**The volume per atom of crystals that contain beryllium: a targeted search**

Which of 12 crystals that contain beryllium has a volume per atom of 21.8 Å³, within 0.6 Å³? The candidates are calculated one by one with LDA in SIESTA 5.4.2. The known mean atomic masses of the candidates are listed in the table below.

```
candidate     structure  mean atomic mass (u)
ZnBeTeSe           Pmm2                  70.2
BeAlGaO4         P2_1/m                  24.2
MnBe2Co         Heusler                  33.0
BeSiAs2             R3m                  46.7
ZnBeS2            P-6m2                  34.6
Li2Be2CS           P4mm                  12.7
Be2BiBr            P3m1                  76.7
Be2AsI             P3m1                  55.0
Be3CdO4              Pm                  25.4
BeCd2Se3           P3m1                  78.5
BeHgS2             P3m1                  68.4
Be2Cd4Te3Se3       P3m1                  90.6
```

For crystals that contain beryllium, earlier results indicate that the volume per atom is mostly larger where the mean atomic mass is higher. The choice of the next candidate follows this.

The search begins with Be2Cd4Te3Se3, which gives 26.0 Å³.

This is too high, so a crystal with a lower mean atomic mass is taken next: Be2BiBr, whose mean atomic mass is 76.7 u. It gives 21.9 Å³.

The result matches the target of 21.8 Å³, so this is the crystal that was looked for.